The search covers 8 crystals that contain nitrogen, with the goal of a density of states near the Fermi level of 0.422 states/eV per atom to within 0.010 states/eV per atom. Candidates are calculated one by one with LDA as implemented in GPAW. Structural relaxation was done separately, with r2SCAN+D3(BJ), before the properties were calculated. The table lists each candidate together with its mean atomic mass, which is already known.

\begin{tabular}{lrr}
\hline
candidate & structure & mean atomic mass (u) \\
\hline
ZnSiN2 & P-6m2 & 30.37 \\
NbBrN & Pmn2\_1 & 62.27 \\
GaB2PN2 & P3m1 & 25.06 \\
W2N3 & P6\_3/mmc & 81.94 \\
InB2SbN2 & P3m1 & 47.70 \\
VS6N2 & R3 & 30.15 \\
AlB2PN2 & P3m1 & 17.93 \\
InB2PN2 & P3m1 & 32.57 \\
\hline
\end{tabular}

Among crystals that contain nitrogen, a higher mean atomic mass has mostly gone with a higher density of states near the Fermi level in earlier results, and the search makes use of this.

Starting with InB2PN2, the search obtains a density of states near the Fermi level of 0.130 states/eV per atom. This is too low, so the next candidate should have a higher mean atomic mass: W2N3, with 81.94 u. It gives 0.424 states/eV per atom. This is close enough to the target of 0.422 states/eV per atom, and the search among the crystals ends here.